Finding the pressure that gives LuYGa2O6 (I-42m) a wanted volume per atom

This entry determines, by PET-MAD-S 1.6 calculations in UPET 0.3.1, the pressure at which LuYGa2O6 (I-42m) attains a volume per atom of 10.395 Å³ within 0.020 Å³. Only the settings 0, 2.5, 5, 7.5 and 10 GPa are open to calculation.

At 0 GPa the result is 10.792 Å³.

With the value too high at this point, I use the fact that pressure lowers the volume per atom. Accordingly I run 5 GPa next, which gives 10.528 Å³.

Drawing a straight line through the two latest results, I expect the target at roughly 7.5 GPa. The nearest setting I can use is 7.5 GPa. It gives 10.409 Å³.

With this value inside the tolerance, the search is complete after three runs.